Calculations with PBE in the unnamed plane-wave code were performed for one candidate at a time, in order to identify among 9 crystals with the zinc-blende structure one whose transverse speed of sound is 7.63 km/s, within 0.07 km/s. Earlier calculations have provided the volume per atom for each candidate. These values are given below.

```
candidate  volume per atom (Å³)
NbN                        13.5
GaAs                       23.7
GaSb                       30.0
SiC                        10.5
AlSb                       30.2
InAs                       29.6
InP                        26.5
SiGe                       21.9
InSb                       36.5
```

Earlier results for crystals with the zinc-blende structure show that those with a larger volume per atom mostly have a lower transverse speed of sound. This relation was used to guide the choice of candidates.

The first candidate is GaSb, whose transverse speed of sound was calculated as 2.33 km/s. This result is too low, so a candidate with a smaller volume per atom was taken next: NbN, with a volume per atom of 13.5 Å³. It gave 2.09 km/s. Contrary to expectation, the result for NbN lies further from the target, so the volume per atom alone is not decisive. Further candidates were then calculated. A crystal with a smaller volume per atom was needed after this low value, and SiC, at 10.5 Å³, was calculated, giving 7.66 km/s. With this, the sought crystal was found after three runs in total.